The aim was to find the share of In replaced by Hg at which the lattice parameter c of In4PN3 (Pmm2) reached 5.3691 Å, within 0.0100 Å. This was determined by calculations with LDA in SIESTA. At no setting other than 0, 6.25, 12.5 and 25 % was a run possible.

The first run, at 6.25 %, gave 5.2446 Å.

The result fell short of the target, but one run alone did not indicate the direction. A second run at 25 % gave 5.3621 Å.

This lay within the tolerance, and no further settings were tried.